Finding the pressure that gives MgZnO2 (P-6m2) a chosen lattice parameter c

We want the pressure that brings the lattice parameter c of MgZnO2 (P-6m2) to 4.257 Å, to within 0.002 Å. Calculations with WC in Quantum ESPRESSO 7.5 are used to find it. In this workflow the setting can take the values 0, 1.5, 3 and 4.5 GPa and nothing in between.

Our first setting is 0 GPa. The result is 4.287 Å. The current value is too high. Since pressure usually shortens the lattice parameters, the next setting has to lie on the side that corrects this, which is 3 GPa. It gives 4.258 Å. With that, the target is reached within the tolerance and the workflow stops.